The task is to find the share of O replaced by Se at which GeO2 (P3_121) has a volume per atom of 27.20 Å³, give or take 0.70 Å³. We use r2SCAN in the unnamed code and try one setting after another. Only 0, 66.7, 83.3 and 100 % are available as settings for the runs, and any answer must be chosen from among them.

Our first calculation, at 83.3 %, yields 25.53 Å³. The value is below the target. Since one run does not show the direction, we try 66.7 % next and get 23.27 Å³.

The last two runs define a straight line that crosses the target at around 96 %. At 100 %, the closest setting to that, the result is 27.38 Å³. We have found the setting we were looking for: 100 % gives 27.38 Å³, which meets the target of 27.20 Å³ after three runs.